# Finding the share of P replaced by N at which In2AsP (R3m) reaches a target lattice parameter c

The share of P replaced by N is sought at which the lattice parameter c of In2AsP (R3m) reaches 20.108 Å, within 0.050 Å. This is answered by calculations with PBEsol in the unnamed plane-wave code. Only the settings 0, 25, 50, 75 and 100 % are available for runs.

A first run at 75 % gives 19.955 Å.

The value is too low. Which way to go cannot be told from one run. A second run at 50 % gives 20.132 Å.

The tolerance is met, so no further runs are needed.

The exact target, 20.108 Å, is expected at about 53.4 % by interpolation between the runs.